### A search for a target formation energy of La3AlO6 (Cmc2_1) by adjusting the share of La replaced by Y

Calculations with SevenNet-0 in SevenNet are used to find the share of La replaced by Y at which La3AlO6 (Cmc2_1) has a formation energy of -3.4538 eV/atom, to within 0.0030 eV/atom. At settings other than 0, 33.3, 66.7, 83.3 and 100 %, no runs could be done.

The search begins at 83.3 %, and the result there is -3.4442 eV/atom. The value is too high. Since a single run does not show the direction, a second run follows at 33.3 %, giving -3.4285 eV/atom. This moved away from the target, so we go to the other side, to 100 %, which gives -3.4609 eV/atom. Settings 83.3 % and 100 % are neighbours, and their results bracket -3.4538 eV/atom. Since neither result falls within the tolerance, no setting was found. The closest result, -3.4609 eV/atom, belongs to 100 %. A linear estimate places the target at about 93 %.